## Using pressure to adjust the volume per atom of GaAs (zinc blende)

Calculations with Tersoff in LAMMPS are used to answer one question: at which pressure does GaAs (zinc blende) reach a volume per atom of 21.000 Å³, within 0.100 Å³? Not every setting can be computed. The runs are limited to 0, 2, 4, 6 and 8 GPa.

The search begins at 0 GPa, and this run gives 22.578 Å³. Here the result is too high. Since pressure lowers the volume per atom, we can tell where to look rather than guess. The next run uses 4 GPa, and it yields 21.503 Å³.

Following the straight line through the last two runs leads to about 5.9 GPa. So the next run is at 6 GPa, which yields 21.055 Å³. That value is near enough to the target, so we stop after three runs.